Search among crystals that contain selenium for a target band gap

Target: a band gap of 0.656 eV, within 0.070 eV. Candidates: 12 crystals that contain selenium. Each is calculated with r2SCAN in GPAW, one at a time. The crystal structures were relaxed beforehand with PBE.

The table below gives the known mean atomic mass for each candidate.

```
candidate	structure	mean atomic mass (u)
Pb2SeS	Pmmn	131
K8SeO3	Pm-3m	37
TiTlPSe5	C2/m	85
Mg2ZnCdSe4	P4mm	68
GaIn3Se6	R3	89
HgSe	wurtzite	140
LiBiSe2	P4mm	93
Zn2HgTe2Se	I-4m2	111
FeSe	rock salt	67
GaCuSeS	I2_12_12_1	61
ZnCdSe2	P3m1	84
MgSe	wurtzite	52
```

The choice is guided by earlier results for crystals that contain selenium. In these, the band gap is mostly smaller where the mean atomic mass is higher.

The first candidate is K8SeO3. Its band gap comes out at 1.769 eV. This is too high. A crystal with a higher mean atomic mass is next: Mg2ZnCdSe4, with 68 u. It gives 0.499 eV. This is too low. A crystal with a lower mean atomic mass is next: GaCuSeS, with 61 u. It gives 0.693 eV. This crystal matches the target. No further candidates are needed.